The question is at which biaxial strain in the (001) plane the volume per atom of Sc3AlN4 (Cmmm) comes to 11.15 Å³, within 0.03 Å³. It was answered by calculations with RPBE using SIESTA 5.4.2. No settings other than -1.6, -0.8, 0, +0.8 and +1.6 % can be used in the calculations.

At 0 %, the first calculation yielded 11.00 Å³. The result up to this point was too low. This, together with the fact that stretching a crystal usually gives it more volume, led to +1.6 % being calculated next, and 11.29 Å³ was obtained. A straight line through the last two runs reaches the target at about +0.83 %. The nearest available setting, +0.8 %, gave 11.15 Å³. As this falls within the tolerance, no further settings were examined.